The question is which of these 14 crystals of space group Cm has a maximum zone-centre phonon frequency without LO shift of 692 cm⁻¹, within 20 cm⁻¹. The maximum zone-centre phonon frequency without LO shift is calculated with PET-OMat-S in UPET 0.3.1, one candidate at a time. Here is the volume per atom of each candidate, taken from earlier calculations:

| candidate | volume per atom (Å³) |
|---|---|
| Sc2AlInN4 | 11.2 |
| GeSn6C | 29.3 |
| TiTaNb2O8 | 13.6 |
| Al2GaInSb4 | 31.6 |
| Sc4In3N7 | 12.2 |
| Hf2CoNi3Si4 | 13.5 |
| TaNbP4 | 16.2 |
| NiCu2Ru | 12.2 |
| In4SbAs2P | 30.5 |
| Sc2Sn2Se5 | 26.7 |
| NbBiSe4 | 29.0 |
| Sc2FeBiO6 | 18.0 |
| Cd6Te5S | 34.5 |
| Zr3Hf3N4 | 14.3 |

In earlier results for crystals of space group Cm, the volume per atom and the maximum zone-centre phonon frequency without LO shift mostly move in opposite directions. A larger volume per atom therefore points to a lower maximum zone-centre phonon frequency without LO shift, and that guides the choice.

1. I started with GeSn6C and got a maximum zone-centre phonon frequency without LO shift of 510 cm⁻¹.
2. Since the value falls short, a candidate with a smaller volume per atom comes next. That is Sc2FeBiO6 (18.0 Å³), which gives 698 cm⁻¹.

That is within the tolerance, so this crystal is the one being looked for.